At which biaxial strain in its plane does the mean nearest-neighbour distance of CdI2 (single layer) come to 3.0242 Å, within 0.0030 Å? Calculations with SevenNet-0 in SevenNet answer this. The data set covers -3, -1.5, 0, +1.5 and +3 % and no intermediate settings.

The search opens with a run at 0 %, which gives 3.0381 Å. The value so far is too high. Since stretching a crystal usually moves its atoms apart, the next run uses -1.5 %, which gives 3.0242 Å. Since this lies within the tolerance of the target, no further runs are needed.